The aim is to find, by calculation with r2SCAN in VASP 6.6.1, the pressure for which the mean nearest-neighbour distance of HfTiPb2O6 (P4/mmm) equals 2.1161 Å within 0.0010 Å. Calculations are available at 0, 3, 6 and 9 GPa and at no other settings.

We begin at 0 GPa, where the calculation yields 2.1452 Å. The value so far is too high. Since pressure usually brings the atoms closer together, the next setting is 6 GPa, which gives 2.1251 Å.

A straight line through the last two runs reaches the target at about 8.7 GPa. The nearest available setting is 9 GPa, which gives 2.1160 Å. This lies within the tolerance of the target, and the search ends after three runs.